### Search for a given effective electron mass among crystals of three elements

Which of 9 crystals of three elements has an effective electron mass of 1.4 mₑ, within 0.1 mₑ? Candidates are calculated one after another with LDA in the unnamed code.

Known values of the band gap from earlier calculations are collected for all candidates here.

| candidate | structure | band gap (eV) |
|---|---|---|
| MgGeN2 | R3m | 0.408 |
| ScAlO3 | R-3 | 4.500 |
| AlGa3P4 | P-43m | 1.418 |
| ZrPI | P3m1 | 1.276 |
| Ti3SiC4 | P-43m | 0.632 |
| InBN2 | P3m1 | 0.423 |
| TeSO6 | R-3 | 1.563 |
| BaSeS | Cc | 0.877 |
| WSnO5 | I4mm | 2.240 |

Among crystals of three elements, a larger band gap has mostly gone with a larger effective electron mass in earlier results, and the search uses this to choose.

The first candidate is TeSO6, with an effective electron mass of 0.5 mₑ.

With the result too low, WSnO5 is chosen for its larger band gap of 2.240 eV. It returns 1.3 mₑ.

This is the crystal the search was looking for, found after two runs.